Using VASP 6.6.1 with r2SCAN+D3(BJ), candidates from 10 crystals of space group Pa-3 are calculated one by one until the shear modulus matches 30.42 GPa within 3.00 GPa. Known from earlier calculations, the mean nearest-neighbour distance of each candidate is given in the following table.

| candidate | mean nearest-neighbour distance (Å) |
|---|---|
| HfTe2 | 2.8928 |
| AlAs | 2.4031 |
| TiS2 | 2.4466 |
| RuS2 | 2.2309 |
| AlSb | 2.6328 |
| TiTe2 | 2.8588 |
| PtS2 | 2.3950 |
| TiSe2 | 2.5762 |
| RuSe2 | 2.4690 |
| AlP | 2.3090 |

Among crystals of space group Pa-3, earlier results show that a larger mean nearest-neighbour distance mostly goes with a lower shear modulus. We use this to choose the next candidate. As a first candidate, TiS2 gives 45.83 GPa. The result is too high, so the search moves to a larger mean nearest-neighbour distance. For TiSe2, with 2.5762 Å, the value is 39.67 GPa. Too high. A larger mean nearest-neighbour distance is needed, so AlSb (2.6328 Å) is next, giving 37.55 GPa. Next, a linear estimate from the last two results gives a mean nearest-neighbour distance of about 2.8232 Å, so TiTe2 (2.8588 Å) is calculated. It gives 35.16 GPa. With the value above the target, HfTe2 is chosen for its larger mean nearest-neighbour distance of 2.8928 Å. It yields 31.87 GPa. That is within the tolerance, so this crystal is the answer, found after five runs.